Question: at which pressure does the change in volume per atom of CaO (rock salt) reach −8.4 %, within 0.6 %? Calculations with PBE+D3 in SIESTA answer it. The only available settings are 5, 10, 15 and 20 GPa.

At 20 GPa, the first run gives −12.5 %. The opening run took the outermost setting and fell short of the target. This leaves a single direction open. Moving to 10 GPa gives −7.2 %. The target lies between the results at 10 GPa and 20 GPa, so the next run is at 15 GPa, between them: −10.1 %. The search ends without a match. Of 10 GPa and 15 GPa, whose results enclose the target −8.4 %, 10 GPa is closer with −7.2 %, but still outside tolerance. A linear estimate places the target at about 12.1 GPa.

In order of execution, the runs described above were:

<table>
<tr><th>pressure (GPa)</th><th>change in volume (%)</th></tr>
<tr><td>20</td><td>−12.5</td></tr>
<tr><td>10</td><td>−7.2</td></tr>
<tr><td>15</td><td>−10.1</td></tr>
</table>